Reaching a target mean nearest-neighbour distance in Mo4Te7Se (Pm) through the biaxial strain in the (001) plane

The question is at which biaxial strain in the (001) plane the mean nearest-neighbour distance of Mo4Te7Se (Pm) reaches 2.6766 Å, within 0.0009 Å. I answered it with rev-vdW-DF2 calculations in VASP. Calculations can only be done at -2.4, -1.6, -0.8 and 0 %.

At 0 %, the first calculation gives 2.6844 Å. So far the value is too high. The next setting follows from the fact that stretching a crystal usually moves its atoms apart, which points to -1.6 %. Its result is 2.6749 Å. With the target between the values at -1.6 % and 0 %, the next setting is -0.8 %. The result there is 2.6796 Å. Neither -1.6 % nor -0.8 % gets within the tolerance of the target value 2.6766 Å, although the target lies between their results and no setting lies between them. -1.6 % is nearer, at 2.6749 Å. Linear interpolation between the two gives about -1.31 %.